## Searching crystals of space group P-42m for a target maximum atomic spin moment

Among 8 crystals of space group P-42m, which reaches a maximum atomic spin moment of 2.674 μB to within 0.070 μB? Calculations with VASP at the PBEsol level, one crystal at a time, decide it.

From earlier calculations, the candidates have the following volumes per atom:

\begin{tabular}{lr}
\hline
candidate & volume per atom (Å³) \\
\hline
Co8SiN & 11.3 \\
Co8GeN & 11.5 \\
MnAgPtPb & 17.8 \\
Co8PN & 11.1 \\
ZrHf2MoO8 & 10.6 \\
FeCu3Se2S2 & 19.1 \\
Ga2FeTe4 & 29.1 \\
Co8BN & 10.2 \\
\hline
\end{tabular}

Among crystals of space group P-42m, a larger volume per atom has mostly gone with a larger maximum atomic spin moment in earlier results. The choice follows this. The first candidate is Co8BN, with a maximum atomic spin moment of 1.212 μB. Since the value is too low, we pick FeCu3Se2S2 with its larger volume per atom (19.1 Å³) and obtain 2.637 μB. The target, 2.674 μB, is met within tolerance, so the search ends with this crystal after two runs.